Using GPAW 26.7.0 with HSE06@PBE, we determine the biaxial strain in the (0001) plane at which the band gap of SiC (P6_3mc) comes to 3.05 eV, allowing a tolerance of 0.02 eV. Relaxation of the crystal structures had been carried out earlier, with PBEsol. Runs are limited to -4.5, -3, -1.5 and 0 %, and no intermediate settings are available.

A first calculation is made at 0 % and gives 3.17 eV.

A value that is too high at the outermost setting leaves only one direction for the search. The next run therefore used -1.5 %, and the value obtained was 3.05 eV.

The target value is thus reached within the tolerance, and the search ends at this point.